## Which pressure brings the band gap of WMoTe4 (P-6m2) to a set value

We look for the pressure that brings the band gap of WMoTe4 (P-6m2) to 0.555 eV, allowing a deviation of 0.010 eV. The runs are rev-vdW-DF2 calculations carried out in Quantum ESPRESSO. Calculations are available only at 0, 1, 2 and 4 GPa, so the answer has to be chosen from among these settings.

The search opens with a run at 0 GPa, which gives 0.689 eV. We started at one end of the available settings, and the value there is too high. Only the settings on the opposite side can help, so the next run uses 2 GPa and yields 0.555 eV. That is close enough to the target, and the search is complete after two runs.